### Finding a chosen quasiparticle mass enhancement among crystals of space group P4/nmm

Which of 12 crystals of space group P4/nmm has a quasiparticle mass enhancement of 1.33, within 0.03? The quasiparticle mass enhancement is calculated for one candidate at a time. The calculations use PBEsol+DMFT in w2dynamics 1.1.5 on the bands of Quantum ESPRESSO 7.5. Before these calculations, the structures were relaxed. The method for that step was r2SCAN. The calculations assume a paramagnet at 600 K.

We start from known values. Earlier calculations give the maximum lasting d-shell moment of all candidates, listed here.

```
candidate  max. lasting moment of a d shell (μB)
AlCoGe                                     0.116
Cr4AlGa                                    0.304
WMoSi4                                     0.000
Cr4GaIn                                    0.952
CoSiGe                                     0.044
TiCuW                                      0.083
MgCr4Ga                                    1.200
ZnCr4Ga                                    0.784
HfTiGe                                     0.233
TaNi                                       0.035
TiTaCu                                     0.149
TiVC                                       0.415
```

Among crystals of space group P4/nmm, a larger maximum lasting d-shell moment mostly goes with a larger quasiparticle mass enhancement. Earlier results show this. We use it to pick the next candidate. First comes AlCoGe. Its result is 1.22. The value falls short. So the search moves to a larger maximum lasting d-shell moment. Next is Cr4AlGa, with 0.304 μB. It yields 1.34. This crystal meets the target of 1.33. The search is complete.